## Which shear strain between [110] and [001] gives Li2S (antifluorite) the wanted band gap

This entry looks for the shear strain between [110] and [001] at which Li2S (antifluorite) has a band gap of 3.331 eV, within 0.005 eV. The runs use PBE in VASP. The settings that can be computed are 0, +1.5, +3 and +4.5 %.

The search starts at 0 %. The result there is 3.390 eV. The first run sat at the edge of the available settings. It came out too high. Settings on only one side are left to try. The run with +1.5 % gives 3.362 eV. A straight line through the last two runs reaches the target at about +3.2 %. The nearest available setting is +3 %. It gives 3.332 eV. The search ends here, after three runs. The result is within the tolerance.